The 11 crystals that contain selenium are searched for a minimum direct gap of 1.9 eV, within 0.1 eV, by calculating one candidate at a time with PBE in SIESTA 5.4.2. All calculations use structures relaxed earlier with r2SCAN.

The candidates, with their known mean atomic mass:

| candidate | structure | mean atomic mass (u) |
|---|---|---|
| Sc2GeTe2Se2 | I-4m2 | 82 |
| Zr3HfSe8 | P-43m | 90 |
| TaNbSe5 | Pmm2 | 96 |
| SrMoSe4 | I4_1/a | 83 |
| Rb5NaSe3 | P-62m | 76 |
| CdPbSe2 | I4/mcm | 119 |
| NaHSeO4 | P2_1/c | 24 |
| Mg3Zn3SeS5 | P3m1 | 42 |
| K2SeBr6 | Fm-3m | 71 |
| BaSe2 | C2/c | 98 |
| Cd2HgSeS2 | Cm | 95 |

Earlier results for crystals that contain selenium show that a higher mean atomic mass mostly goes with a smaller minimum direct gap. This guides the choice among the candidates.

First candidate: Rb5NaSe3, giving 1.1 eV. Too low, hence a lower mean atomic mass. Mg3Zn3SeS5, at 42 u, gives 2.1 eV. Too high, hence a higher mean atomic mass. K2SeBr6, at 71 u, gives 1.9 eV. The result is within the tolerance, and this crystal is the one sought.